## Selection among crystals of space group P4/mmm by formation energy

Calculations with r2SCAN in the unnamed plane-wave code are carried out on 13 crystals of space group P4/mmm, one at a time, to find one with a formation energy of −0.531 eV/atom, within 0.100 eV/atom.

The mean atomic mass is already known for each candidate and is listed in the following table.

\begin{tabular}{lr}
\hline
candidate & mean atomic mass (u) \\
\hline
TiNi & 53.28 \\
NiRuSi4 & 45.35 \\
Sr2TiSnO6 & 43.78 \\
ZrSnPb2O6 & 72.03 \\
VAg3 & 93.64 \\
Ba2TiPbO6 & 62.57 \\
CsFeBr4 & 84.73 \\
Pb4Te2SeS & 149.38 \\
TaRhW2 & 162.88 \\
NbAl5Rh4 & 63.95 \\
Na2ClF & 25.11 \\
NbIr & 142.56 \\
HfTi3C4 & 46.27 \\
\hline
\end{tabular}

In earlier results for crystals of space group P4/mmm, those with a higher mean atomic mass have mostly shown a higher formation energy. The search makes use of this relation when selecting candidates. For ZrSnPb2O6, the first crystal considered, the calculation gives −2.112 eV/atom. Being below the target, this result points to a crystal with a higher mean atomic mass. NbIr, whose mean atomic mass is 142.56 u, gives −0.585 eV/atom. With this result the search is complete after two runs. The crystal matches −0.531 eV/atom within the tolerance.